The goal is to find the pressure at which the volume per atom of TiSiO4 (F-43m) comes to 19.737 Å³, give or take 0.050 Å³. The tool for this is rigid-ion Morse, run in LAMMPS. Runs were possible at a fixed set of values, namely 0, 1.5, 3 and 6 GPa.

The first run, at 3 GPa, gives 19.501 Å³. The result is too low. Basic physics says that pressure lowers the volume per atom. This makes 0 GPa the sensible next setting. It returns 20.018 Å³.

The last two runs define a straight line. It hits the target at roughly 1.6 GPa. At 1.5 GPa, the nearest setting, the value is 19.751 Å³. It lies within the tolerance of the target. No further run is needed.

The table below lists every run described above, in the order in which it was made.

\begin{tabular}{lr}
\hline
pressure (GPa) & volume per atom (Å³) \\
\hline
3 & 19.501 \\
0 & 20.018 \\
1.5 & 19.751 \\
\hline
\end{tabular}